The task here is to find the pressure that brings the volume per atom of BaCaTi2O6 (Pm) to 11.741 Å³, with a tolerance of 0.050 Å³. The answer comes from calculations with PBEsol using VASP. Calculations are available only at the following settings: 0, 4, 8 and 12 GPa.

Our starting point is 8 GPa, which gives 11.580 Å³. The value so far is too low. Since pressure lowers the volume per atom, the next setting should lie on the side this indicates, so we try 0 GPa. It gives 12.163 Å³. Taking the last two runs and joining them with a straight line, we expect the target at roughly 5.8 GPa. The closest available setting, 4 GPa, gives 11.842 Å³. Since 4 GPa and 8 GPa are adjacent settings and their results bracket 11.741 Å³ without either being close enough, no setting satisfies the target. The best we can do is 4 GPa, which gives 11.842 Å³. A straight line through the two results crosses the target near 5.5 GPa.